For Sn2SeS (single layer), the share of Sn replaced by Pb was sought at which the lattice parameter a equalled 4.1229 Å to within 0.0050 Å. All runs used LDA in VASP 6.6.1. Runs were restricted to 0, 25, 50 and 75 %.

The search started at 0 %, which gave 4.1038 Å. Since the first run was already at the limit of the range and gave too low a value, the remaining settings all lay in one direction. 50 % was selected next. Result: 4.1640 Å.

By linear estimate from the two latest runs, the target lay near 16 %. The next run used 25 % and gave 4.1208 Å. This was within the tolerance, and the search ended after three runs.